Among 11 crystals of space group Cmmm, we look for one with a minimum direct gap of 3.168 eV, within 0.100 eV. The minimum direct gap is calculated with AM05 in VASP 6.6.1 for one candidate after another. We did not relax the structures with the same method: that step had already been done with PBE.

Each candidate's mean atomic mass is already available. The table below collects these values.

| candidate | mean atomic mass (u) |
|---|---|
| La2YAl3O9 | 39.44 |
| TiSiO4 | 23.32 |
| Ba2I2O | 108.89 |
| Ge2Sn3O10 | 44.09 |
| Ti2Sn3O10 | 40.79 |
| SiSn3O8 | 42.68 |
| TiSnO4 | 38.43 |
| Zr2Sn3O10 | 46.57 |
| Cs3RbF4 | 70.02 |
| Ta2O5 | 63.13 |
| Hf2Sn3O10 | 58.21 |

For crystals of space group Cmmm, earlier results suggest that mean atomic mass and minimum direct gap mostly rise together. A candidate with a higher mean atomic mass is therefore likely to have a larger minimum direct gap, and we choose accordingly.

Starting with TiSnO4, we obtain 1.548 eV. We fall short of the target, so the next candidate is Ta2O5, with a higher mean atomic mass of 63.13 u. Its result is 2.703 eV. Joining the last two results by a straight line, we expect the target at a mean atomic mass near 73.07 u. The closest remaining candidate is Cs3RbF4 (70.02 u), which gives 5.328 eV. With three runs completed, the search has found nothing, and it is worth seeing why it stops. The rule guiding the search, applied to the results so far, calls for a mean atomic mass between 63.13 u and 70.02 u when aiming at 3.168 eV. No untried candidate falls between those values. The closest we came was 2.703 eV, for Ta2O5.